**Tuning the lattice parameter a of Si7Ge4Sn (Cm) by share of Si replaced by P**

I searched for the share of Si replaced by P that gave Si7Ge4Sn (Cm) a lattice parameter a of 20.6420 Å within 0.0200 Å, calculating each setting with PBE in the unnamed code. I was limited to runs at 0, 3.57, 7.14 and 14.29 %, so no intermediate settings were tried.

My first run was at 14.29 %. It gave 20.4184 Å.

The result from the first run, made at an end setting, was too low. Because no setting existed past that end, the search could only continue in one direction, and 7.14 % gave 20.6319 Å.

With that run inside the tolerance, the search was complete after two runs.